The question addressed here is the volume per atom needed for the pressure of Au (Pm-3m) to reach -4.6 GPa within 0.7 GPa. It is answered by PBEsol calculations run in the unnamed code. Calculations are available only at 17.117, 17.211, 17.993, 18.207, 18.999, 19.558, 20.34 and 20.761 Å³.

A first calculation at 19.558 Å³ yields 0.0 GPa. So far the value is too high. It is known that a smaller volume means a higher pressure. The next run accordingly used 20.34 Å³ and obtained -4.6 GPa. With this result inside the tolerance, the search is complete.